## Finding the biaxial strain in the (0001) plane at which GeSn2Te2Se (P-3m1) reaches a given density

The task is to determine at which biaxial strain in the (0001) plane the density of GeSn2Te2Se (P-3m1) comes to 6.41 g/cm³ within 0.01 g/cm³. Each run is a PBEsol calculation in GPAW. Runs are available only at -1.6, -0.8, 0, +0.8 and +1.6 %, and no intermediate settings may be used.

We begin at −1.6 % and obtain 6.59 g/cm³.
At this stage the value is too high. It is known that stretching a crystal usually lowers its density, and so the setting −0.8 % should bring the value closer to the target. The run gives 6.54 g/cm³.
Drawing a straight line through the last two results, we expect the target near +1.28 %. We therefore run at +1.6 %, the closest setting available, and obtain 6.42 g/cm³.
That is close enough to 6.41 g/cm³ to meet the tolerance, and the search is therefore finished.